H4CN2O (Pnma): adjusting pressure to reach a set density

Goal: a density of 1.69 g/cm³ (within 0.02 g/cm³) for H4CN2O (Pnma), reached by changing the pressure. Calculations were done with rVV10 in the unnamed plane-wave code. The possible settings were 0, 2, 4 and 6 GPa, and runs were restricted to these.

We started at 0 GPa, which gave 1.54 g/cm³.

Because pressure raises the density and the last result was too low, the next setting followed directly: 4 GPa. Its run gave 1.79 g/cm³.

Following a straight line through the last two points, the target should be reached near 2.4 GPa. We used 2 GPa, the nearest available setting, and obtained 1.69 g/cm³.

The value was within the tolerance, so we stopped after three runs.